Among 14 crystals of three elements, we look for one with a maximum zone-centre phonon frequency without LO shift within 20.0 cm⁻¹ of 512.3 cm⁻¹. Calculations with MACE-MPA-0 in MACE are run for one candidate at a time.

The following table gives the known mean atomic mass for each candidate.

```json
[
  {"candidate": "NiCuSn2 (P3m1)", "mean atomic mass (u)": 89.91},
  {"candidate": "Ni3CuBi2 (P-6m2)", "mean atomic mass (u)": 109.60},
  {"candidate": "CoCuMo6 (Pm-3)", "mean atomic mass (u)": 87.27},
  {"candidate": "MgNiF4 (Cmmm)", "mean atomic mass (u)": 26.50},
  {"candidate": "LaZnPt2 (P6_3/mmc)", "mean atomic mass (u)": 148.61},
  {"candidate": "YMnBi2 (I4/mmm)", "mean atomic mass (u)": 140.45},
  {"candidate": "ScAlN2 (P4/mmm)", "mean atomic mass (u)": 24.99},
  {"candidate": "Mg2AgPt (P4/mmm)", "mean atomic mass (u)": 87.89},
  {"candidate": "Zr2VN3 (I4/mmm)", "mean atomic mass (u)": 45.90},
  {"candidate": "Mo6As5P (P-62m)", "mean atomic mass (u)": 81.77},
  {"candidate": "BaBe2As2 (I4/mmm)", "mean atomic mass (u)": 61.04},
  {"candidate": "Pb5SeS4 (C2/m)", "mean atomic mass (u)": 124.32},
  {"candidate": "ReWO6 (Pmma)", "mean atomic mass (u)": 58.26},
  {"candidate": "Co3IrRu (I4mm)", "mean atomic mass (u)": 94.02}
]
```

Among crystals of three elements, a higher mean atomic mass mostly goes with a lower maximum zone-centre phonon frequency without LO shift, according to earlier results. We use this to choose the next candidate.

We begin with ScAlN2. Its maximum zone-centre phonon frequency without LO shift comes out as 553.1 cm⁻¹. To bring the value down, we pick a crystal whose mean atomic mass is higher: MgNiF4, at 26.50 u. The result is 501.2 cm⁻¹. Its value matches the target of 512.3 cm⁻¹ within the tolerance, and the search stops after two runs.